Goal: find the share of Si replaced by Pb at which SiGeSn2 (P3m1) has a mean nearest-neighbour distance of 2.641 Å, within 0.008 Å. We use PBEsol calculations in SIESTA 5.4.2. Values are available at 0, 25, 50, 75 and 100 %. Other settings have no entries.

At 0 %, the first run gives 2.593 Å. At the end setting of the first run, the value was too low. So the search can only move one way. 50 % comes next, with a result of 2.625 Å. A straight line through the last two runs reaches the target at about 75 %. The nearest available setting is 75 %. It gives 2.664 Å. No setting meets the target. 50 % and 75 % are neighbours, and the target of 2.641 Å lies between their results. Neither result is within the tolerance. The closest is 50 %, with 2.625 Å. A straight line between the two results reaches 2.641 Å at about 60 %.